To find the biaxial strain in the (001) plane that gives NbVN2 (Pmm2) a mean nearest-neighbour distance of 2.162 Å (within 0.001 Å), I ran UPET 0.3.1 with PET-OMat-S at several settings. We can only run it at 0, +0.75, +1.5 and +2.25 %.

At 0 %, the result was 2.139 Å. The value is too low. From physics, stretching a crystal usually moves its atoms apart. So the next run uses +1.5 %. The result is 2.155 Å.

A linear estimate from the last two runs puts the target near +2.16 %. I used +2.25 %, the closest setting available. The result was 2.162 Å. This lies within the tolerance of the target. The search took three runs.

All runs are in the table below, first to last.

```
strain (%)  mean nearest-neighbour distance (Å)
0                                         2.139
1.5                                       2.155
2.25                                      2.162
```